Among 12 crystals that contain iron, we look for a crystal whose maximum zone-centre phonon frequency without LO shift equals 346.5 cm⁻¹ within 20.0 cm⁻¹. Each candidate is calculated in turn with SevenNet-0 in SevenNet 0.13.0.

The table below lists the mean nearest-neighbour distance of each candidate from earlier calculations.

| candidate | structure | mean nearest-neighbour distance (Å) |
|---|---|---|
| Fe2Co3Cu3 | P4mm | 2.428 |
| LaZrFe4Si4 | C2/m | 2.395 |
| Fe3NiB4 | Pmn2_1 | 1.944 |
| FeNi3Si2 | P-3m1 | 2.341 |
| Fe2NiPt | Pmmm | 2.501 |
| ZnCrAlFe | P4mm | 2.518 |
| Fe2CoPdB2 | Cm | 2.087 |
| GaFe6Sn | P4/mmm | 2.569 |
| AlFe2W | Heusler | 2.540 |
| BeFeNi2 | P4/mmm | 2.344 |
| FeNiSiGe | P2_1 | 2.353 |
| Ti4CrFe2Ir | R3m | 2.551 |

We rely on earlier results for crystals that contain iron, in which a larger mean nearest-neighbour distance mostly accompanies a lower maximum zone-centre phonon frequency without LO shift, to select among the candidates.

1. For Ti4CrFe2Ir, the first candidate, we obtain a maximum zone-centre phonon frequency without LO shift of 267.5 cm⁻¹.
2. Being below the target, this points to a crystal with a smaller mean nearest-neighbour distance, and Fe2Co3Cu3, at 2.428 Å, yields 246.7 cm⁻¹.
3. The calculation for Fe2Co3Cu3 runs against the rule of thumb and moves away from the target, so factors besides mean nearest-neighbour distance play a role. We continue. To bring the value up, we select FeNi3Si2, whose mean nearest-neighbour distance of 2.341 Å is smaller, and obtain 343.5 cm⁻¹.

With this result, the search finds the crystal that matches the target of 346.5 cm⁻¹.